## Which strain along [100] under uniaxial stress brings the volume per atom of ZnGeN2 (P2_1/c) to a set value?

Which strain along [100] under uniaxial stress gives ZnGeN2 (P2_1/c) a volume per atom of 12.441 Å³, to within 0.010 Å³? Runs with PBE in VASP settle the question. You can run the calculation only at -1, 0, +1 and +2 %.

Run one uses 0 % and returns 12.382 Å³. The current value is too low. From physics we know that stretching a crystal usually gives it more volume, so +1 % is the sensible next choice. It yields 12.446 Å³.

That meets the target within the tolerance. The search ends here, after two runs. An interpolation between the runs puts exactly 12.441 Å³ at about +0.92 %.